The question is at which pressure the mean nearest-neighbour distance of YSc6InN8 (C2/m) comes to 2.2072 Å, within 0.0020 Å. The runs use PET-MAD-S 1.6 in UPET 0.3.1. The choice of setting is limited to 0, 3, 6, 9 and 12 GPa.

First run at 0 GPa. Result: 2.2379 Å.
The value is too high. We know that pressure usually brings the atoms closer together. So we move to 3 GPa. The result is 2.2271 Å.
A linear estimate from the last two runs gives about 8.5 GPa. The run is made at 9 GPa, the nearest setting. Result: 2.2073 Å.
This lies within the tolerance. The search is complete after three runs.